The question was at which biaxial strain in its plane the effective hole mass of ScSbTeSeS (single layer) reaches 0.573 mₑ, to within 0.010 mₑ. I've tried to answer it with PBE calculations in GPAW 26.7.0. We can run at -1, 0, +1 and +2 %, but not at anything in between or beyond those.

A first calculation at 0 % came out at 0.228 mₑ.

Since the result is below the target and one run says nothing about the direction, I ran a second calculation at +1 %, which came to 0.572 mₑ. That falls within the tolerance, so no further runs were needed.